The band gap of NaF (rock salt) as a function of pressure

For NaF (rock salt), we seek the pressure at which the band gap comes to 11.32 eV within 0.02 eV, using mBJ calculations in VASP. The crystal structures had been relaxed beforehand with PBEsol. Calculations are available only at 0, 1.5, 3 and 4.5 GPa, so the answer must be chosen from these settings.

The search begins at 0 GPa with a value of 11.10 eV.
A value below the target at the extreme first setting leaves only the settings on one side. Of these, 3 GPa comes next and yields 11.33 eV.
With this result inside the tolerance, the search stops.
An interpolation between runs gives about 2.87 GPa as the setting for exactly 11.32 eV.